# Search among crystals that contain selenium for a target minimum direct gap

Among 11 crystals that contain selenium, one with a minimum direct gap of 0.390 eV (tolerance 0.050 eV) is sought. Candidates are calculated one by one using r2SCAN+D4 in the unnamed plane-wave code. All structures were first relaxed with PBE+D3(BJ) and then used as input. The table below gives the mean atomic mass of every candidate, known in advance.

```
candidate	mean atomic mass (u)
Al6Se5S (Cm)	49.1
Sb2Se3 (C2/m)	96.1
Ga6Se5S (Cm)	70.4
CdSe5 (Pmn2_1)	84.5
Al8Se7S (Cm)	50.0
In8Se7S (Cm)	94.0
InBi3Te3Se3 (R3m)	136.1
GaInSe2 (Pm)	85.6
In6Se5S (Cm)	93.0
Ga8Se7S (Cm)	71.4
Bi3SbTe3Se3 (R3m)	136.8
```

Earlier results for crystals that contain selenium show that those with a higher mean atomic mass mostly have a smaller minimum direct gap. This guides the choice of candidates. Starting with In6Se5S, the calculated minimum direct gap is 0.786 eV. This is too high, so a crystal with a higher mean atomic mass is next: Sb2Se3, with 96.1 u. It gives 0.402 eV. This is the crystal that was looked for, and the search ends.